**Searching crystals that contain sulfur for a wanted minimum direct gap**

Suppose we need a minimum direct gap of 2.573 eV, within 0.100 eV, and have 15 crystals that contain sulfur to choose from. Using HSE06 in VASP, we calculate the minimum direct gap of one candidate after another. The crystal structures were relaxed beforehand with another method, LDA. We already have the mean atomic mass for all of them, as listed below.

| candidate | structure | mean atomic mass (u) |
|---|---|---|
| La2SO2 | P-3m1 | 68 |
| CdHgS2 | P-4m2 | 94 |
| Cd4Se3S | Cm | 90 |
| In2CS | R3m | 68 |
| InCdS2Cl | P2/m | 65 |
| Ga2S3 | Imm2 | 47 |
| In2CS | P3m1 | 68 |
| FeRuS4 | P2/m | 48 |
| Cd4SeS3 | P3m1 | 78 |
| Ca2ZrTiS2O4 | I4mm | 35 |
| ZnS | R3m | 49 |
| CeSO | half-Heusler | 63 |
| CdZnS2 | P-4m2 | 60 |
| Zn5Se2S3 | R3m | 58 |
| LiBS2 | P3m1 | 20 |

In earlier results for crystals that contain sulfur, the minimum direct gap mostly falls as the mean atomic mass rises, so a higher mean atomic mass points to a smaller minimum direct gap. This guides our choice.

First comes Zn5Se2S3: 2.870 eV. The result is above the target, so we move to a higher mean atomic mass. The crystal CeSO, at 63 u, gives 2.532 eV. That is close enough to the target of 2.573 eV, so this crystal is the answer.